Finding the thickness of a film with (11-20) faces at which Zn2Cd2SeS3 (R3m) reaches a set minimum direct gap

The task is to find the thickness of a film with (11-20) faces at which Zn2Cd2SeS3 (R3m) has a minimum direct gap of 1.925 eV, to within 0.030 eV. I use LDA in SIESTA for the runs. I took the structures from an earlier relaxation with HSE06. In this workflow I am limited to the settings 4, 6, 8 and 10 Å.

The first run, at 6 Å, gives 1.995 eV. Too high so far. I need a second point to see the direction, and the run at 10 Å gives 1.766 eV. The target is between what 6 Å and 10 Å gave, so I go to 8 Å in between and get 1.913 eV. With that, the target is met and no further runs are needed.